This search determined the strain along [001] under uniaxial stress at which the maximum zone-centre phonon frequency without LO shift of Sr2ZrTiO6 (I4/m) equalled 811 cm⁻¹ within 1 cm⁻¹, using r2SCAN in the unnamed plane-wave code. Calculations could be carried out only at -1, -0.5, 0, +0.5 and +1 %.

Starting at 0 %, the calculation returned 820 cm⁻¹. The value lay above the target. Since a single run gave no direction, a second was made at -0.5 %, giving 825 cm⁻¹. A linear estimate from the last two runs gave about +0.90 %, and the calculation was therefore made at +1 %, the nearest setting, yielding 812 cm⁻¹. The result lay within the tolerance around the target of 811 cm⁻¹, so no further run was made.